Determination of the biaxial strain in the (0001) plane at which MoP (WC type) reaches a specified in-plane stress

The aim is to determine the biaxial strain in the (0001) plane for which MoP (WC type) attains an in-plane stress of -10.0 GPa, within a tolerance of 0.9 GPa. The calculations are carried out in VASP 6.6.1 with PBEsol. Calculations are available only at the following settings: -2.4, -1.2, +1.2 and +2.4 %.

The initial setting is +2.4 %, and the corresponding result is 8.7 GPa. So far the result is too high. It is known that more stretching needs more tensile stress. The search therefore moves to +1.2 %, which yields 4.6 GPa. Linear estimation from the two latest results suggests a setting of about -3.1 %. The nearest one available, -2.4 %, returns -10.1 GPa. This is close enough to the target of -10.0 GPa to satisfy the tolerance. The search therefore ends, having required three runs.